## Finding the biaxial strain in the (010) plane at which Ti3VSi2Ge2 (Pm) reaches a target strain normal to the plane

The exercise asked at which biaxial strain in the (010) plane the strain normal to the plane of Ti3VSi2Ge2 (Pm) reached −1.5 %, within 0.2 %. Calculations with r2SCAN in VASP 6.6.1 were used to answer it. Calculations were limited to the settings -2.4, -1.2, +1.2 and +2.4 %.

The first run, at −2.4 %, gave 2.0 %. The result so far was too high. Since a crystal that is stretched in a plane usually gets thinner across it, the next run used +1.2 %, which gave −0.9 %. Drawing a straight line through the last two results, we estimated the target at about +1.9 %. We ran at +2.4 %, the nearest available setting, and obtained −1.9 %. Between +1.2 % and +2.4 % there were no further settings to try. The target, −1.5 %, lay between their results, and both missed it by more than the tolerance. The closest result was −1.9 %, from +2.4 %. A linear interpolation reached the target at about +1.9 %.

Each of the runs above appears in the table below, listed in the order of calculation.

| strain (%) | normal strain (%) |
|---|---|
| −2.4 | 2.0 |
| 1.2 | −0.9 |
| 2.4 | −1.9 |